BN (single layer): ionisation energy against biaxial strain in its plane

Search for the biaxial strain in its plane that brings the ionisation energy of BN (single layer) to 6.067 eV, within 0.005 eV, using r2SCAN calculations in VASP. Only 0, +0.8, +1.6 and +2.4 % can be run, and nothing else is available.

Run 1, at 0 %, gives 6.034 eV.

A value below the target at the end of the range leaves only one direction open. The run with +0.8 % comes next and gives 6.067 eV.

That meets the target of 6.067 eV within tolerance. No further runs needed.